It is to be found which of 15 crystals that contain gallium reaches a volume per atom of 11.599 Å³ to within 0.700 Å³. For this, LDA calculations in CP2K 2026.2 are run on one candidate at a time.

For all candidates, the mean atomic mass is known in advance. The values are given in the following table.

```
candidate      structure  mean atomic mass (u)
ScGaInN3              Cm                    45
GaInSb2           Pmn2_1                   107
AlGa4In3P8            Pm                    56
Ga2SbAs            P-4m2                    84
Ga7As2P3N2            Cm                    54
GaIn4Sb4As          Imm2                   109
MgGa5              P-6m2                    62
GaInSb2N4             Pm                    61
Ga2InN3           P6_3mc                    49
GaBiN2             P-4m2                    77
Ga2SbP             I-42d                    73
GaB5P2N4            Amm2                    20
GaIn2N3           Cmc2_1                    57
GaInSbAs            P3m1                    95
AlGaIn2Bi2As2       Pmm2                   112
```

Earlier results for crystals that contain gallium show that those with a higher mean atomic mass mostly have a larger volume per atom. This trend is used to guide the choice of candidates.

A first calculation was made for Ga7As2P3N2, giving 17.517 Å³. The last result lies above the target, which points to a crystal with a lower mean atomic mass. GaB5P2N4, at 20 u, produces 11.823 Å³. The target of 11.599 Å³ is met by GaB5P2N4, with 11.823 Å³, after two runs in all.